## A crystal with a chosen density, picked from crystals that contain oxygen

Search over 9 crystals that contain oxygen for a density of 9.8 g/cm³, within 0.1 g/cm³. Method: PBEsol. Program: VASP. One candidate per run. The mean atomic mass is known for all candidates and is given here.

| candidate | structure | mean atomic mass (u) |
|---|---|---|
| Ti2NbO6 | C222 | 31.63 |
| CaTa2O6 | P-31m | 55.33 |
| Sc2TiAlO6 | Fm-3m | 26.08 |
| CeSnO4 | R-3m | 53.80 |
| KLaNbBiO6 | F-43m | 57.59 |
| LaScAl2O6 | P-3m1 | 33.38 |
| ZrPtPb3O7 | I4mm | 84.99 |
| CaGaAsO | P6_3mc | 50.18 |
| NdMnO3 | cubic perovskite | 49.44 |

Trend for crystals that contain oxygen: higher mean atomic mass, mostly higher density. Used to guide the search. Starting with NdMnO3 gives a density of 7.6 g/cm³. Too low. Next is a crystal with a higher mean atomic mass, KLaNbBiO6 at 57.59 u. Result: 6.3 g/cm³. The result for KLaNbBiO6 moved away from the target, against the rule of thumb. So the mean atomic mass is not all that counts. The search goes on. To bring the value up, a candidate with a higher mean atomic mass is needed. ZrPtPb3O7, whose mean atomic mass is 84.99 u, gives 9.8 g/cm³. This is the one that was looked for, with the target of 9.8 g/cm³ met.